Among 10 crystals of space group P-4m2 that contain phosphorus, I searched for one whose band gap equals 0.32 eV to within 0.04 eV, using PBEsol calculations in VASP, one candidate at a time.

Each candidate's formation energy was already available from earlier calculations. I list them here.

| candidate | formation energy (eV/atom) |
|---|---|
| Ga3InSb2P6 | 0.034 |
| Al3CuP2Se2 | -0.584 |
| Ga3InTl2P6 | -0.134 |
| Ga3InP4 | -0.335 |
| RbBaInP2 | -0.290 |
| CsBaInP2 | -0.325 |
| RbCaInP2 | -0.532 |
| RbMgInP2 | -0.408 |
| KBaInP2 | -0.273 |
| In6AsP5 | -0.198 |

Earlier results for crystals of space group P-4m2 that contain phosphorus show that those with a higher formation energy mostly have a smaller band gap. I used this to guide the choice of the next candidate.

For the first candidate, RbMgInP2, the calculation gives 0.88 eV.

Since the result exceeds the target, the next candidate has a higher formation energy. I took In6AsP5 (-0.198 eV/atom) and obtained 0.38 eV.

A linear estimate from the last two points gives a formation energy of about -0.173 eV/atom, so I chose Ga3InTl2P6, whose formation energy of -0.134 eV/atom is the nearest among the remaining candidates. This gives 0.33 eV.

That is within the tolerance of the target, and I stopped the search at this crystal.